For In2O3 (C2/m) I look for the biaxial strain in the (100) plane that brings the band gap to 0.827 eV within 0.004 eV. The runs are PBEsol calculations done in VASP. The available settings are limited to -2, -1, 0, +1 and +2 %. No other settings can be run.

A first calculation at 0 % yields 0.848 eV. Too high. To find the direction I need a second point, and at -2 % I obtain 0.881 eV. A straight line through the last two runs reaches the target at about +1.3 %. The nearest setting available is +1 %, which gives 0.827 eV. The result falls inside the tolerance, and I stop the search at this point.